# Pressure required for a target change in volume per atom in Ta2C (CdI2 type)

At which pressure does the change in volume per atom of Ta2C (CdI2 type) reach -6.571 %, within 0.300 %? This is answered with PET-MAD-S 1.6 calculations in UPET. The available settings are limited to 5, 10, 15 and 20 GPa.

Run 1 at 15 GPa yields -5.636 %.

Above target, direction not yet known. A second run at 5 GPa yields -2.008 %.

Wrong direction. The next run, at 20 GPa, gives -7.237 %.

The search stops with no accepted setting. The results for 15 GPa and 20 GPa, which are neighbouring settings, enclose the target of -6.571 %, but both miss the tolerance. 20 GPa gives the nearest value, -7.237 %. A linear estimate places the target near 17.9 GPa.